# Finding the biaxial strain in the (001) plane that gives Fe3Co2 (I4/mmm) a chosen density

At which biaxial strain in the (001) plane does the density of Fe3Co2 (I4/mmm) reach 8.506 g/cm³, within 0.009 g/cm³? Calculations with PBEsol in VASP answer this. The possible settings are 0, +0.75, +1.5 and +2.25 %. Values between them were not calculated.

At 0 %, the first result is 8.623 g/cm³. So far the value was too high. The search moved to +1.5 % because stretching a crystal usually lowers its density. This run gave 8.504 g/cm³. The result lies within the tolerance. No further runs were needed.